Search among sheets that contain hafnium for a given electron affinity

The task is to find, among 9 sheets that contain hafnium, one with an electron affinity of 4.160 eV to within 0.070 eV. Candidates are calculated one by one with PBE in the unnamed code.

Values of the mean nearest-neighbour distance from earlier calculations are given for each candidate in the table below.

```
candidate    mean nearest-neighbour distance (Å)
HfTe2                                       2.90
HfTiSi2Te8                                  2.69
HfSnS4                                      2.57
ZrHfSiGeTe8                                 2.73
Hf4PtTe2S8                                  2.55
Hf4PtSe2S8                                  2.53
ZrHf2Se4S2                                  2.61
Hf4Se7S                                     2.65
HfSn3Se2S6                                  2.61
```

Within sheets that contain hafnium, earlier work shows that a smaller electron affinity is mostly found together with a larger mean nearest-neighbour distance, and candidates are chosen accordingly.

The first calculation, for ZrHfSiGeTe8, yields 3.973 eV. The result falls short of the target. The next candidate is therefore HfTiSi2Te8, whose mean nearest-neighbour distance is smaller at 2.69 Å, and it yields 4.068 eV. Linear estimation from the last two results points to a mean nearest-neighbour distance near 2.65 Å. Hf4Se7S, whose mean nearest-neighbour distance is 2.65 Å, is the closest left, and it gives 4.975 eV. The search ended without a match. On the results so far and the rule that guided the search, the wanted crystal should have a mean nearest-neighbour distance between 2.65 Å and 2.69 Å, but none of the untried candidates falls within that range. The closest result was that of HfTiSi2Te8, at 4.068 eV.